We determine at what share of Ga replaced by Al the density of GaN (P4_2/mnm) comes to 3.83 g/cm³ within a tolerance of 0.10 g/cm³. The calculations are carried out with r2SCAN in the unnamed code. Within the present set of calculations, the setting can take only the values 0, 25, 50, 75 and 100 %, and values in between are not accessible.

The first run, at 25 %, gives 5.22 g/cm³. Because the value is too high and the direction of the change is not yet known, a second calculation is carried out at 75 %, giving 3.87 g/cm³. The target of 3.83 g/cm³ is thus met within the tolerance, which concludes the search.